A crystal with the wanted ionisation energy among films with (100) faces

Among 10 films with (100) faces, I looked for one with an ionisation energy of 7.3 eV, within 0.1 eV, calculating one at a time with PBEsol in CP2K. Before these calculations, I relaxed the structures with PBE. From calculations done before, the band gap of each candidate is as follows:

```
candidate         crystal structure                   film  band gap (eV)
GaAlN2(100)                  Pca2_1                  8.2 Å          2.020
MgF2(100)                         –  9 Å, F at the surface          6.284
InBiO3(100)                    Pnma                  9.1 Å          1.649
Al3Ga2As3P2(100)               Imm2                  4.0 Å          1.889
SrBr2(100)                     Pnma                  5.8 Å          4.427
Cs2Se3(100)                  Cmc2_1                  8.1 Å          1.052
TeSe(100)                        C2                 16.5 Å          0.537
AlGa4As5(100)                   I-4                 13.6 Å          0.800
MgNiF4(100)                    Cmmm                  6.6 Å          1.234
Al2O3(100)                     C2/m                 17.4 Å          4.090
```

To choose, I relied on what earlier results show for films with (100) faces: where the band gap is larger, the ionisation energy is mostly higher too. I started with GaAlN2(100), which gave 5.8 eV. The value was below the target. Going to a larger band gap meant Al2O3(100), at 4.090 eV, which gave 6.8 eV. Too low, so I picked SrBr2(100), whose band gap of 4.427 eV is larger. Its result was 7.2 eV. That puts it within the tolerance, so I stopped the search with this crystal.